Using GPAW at the RPBE+D3 level, we calculate the band gap of 12 crystals of three elements one at a time until a value of 0.9 eV, within 0.2 eV, is found. All structures had been optimised with PBE before the present calculations. The table below lists the previously known mean atomic mass of each candidate.

| candidate | structure | mean atomic mass (u) |
|---|---|---|
| Li2AgF3 | C2/m | 30 |
| Al5GaN6 | P31m | 24 |
| In2AsP | Cm | 84 |
| BiSbO4 | Cmmm | 66 |
| AuSbSe2 | C2/m | 119 |
| LuAlO3 | I4/mcm | 50 |
| Si4GeC5 | Cm | 25 |
| MgSiO3 | R32 | 20 |
| SrPbO3 | cubic perovskite | 69 |
| MgZn5O6 | Cm | 37 |
| BaAu4Bi2 | R-3m | 192 |
| KSrCl3 | P4/mbm | 47 |

For crystals of three elements, earlier data suggest that the band gap is mostly smaller where the mean atomic mass is higher, which is used to direct the search.

The search starts with BaAu4Bi2, yielding 0.0 eV. Since the result lies below the target, the next candidate should have a lower mean atomic mass. The choice is In2AsP (84 u), giving 0.0 eV. As this falls short of the target, a crystal with a lower mean atomic mass is chosen next: BiSbO4, with 66 u, which gives 0.9 eV. This crystal thus satisfies the target, and the search ends after three runs in total.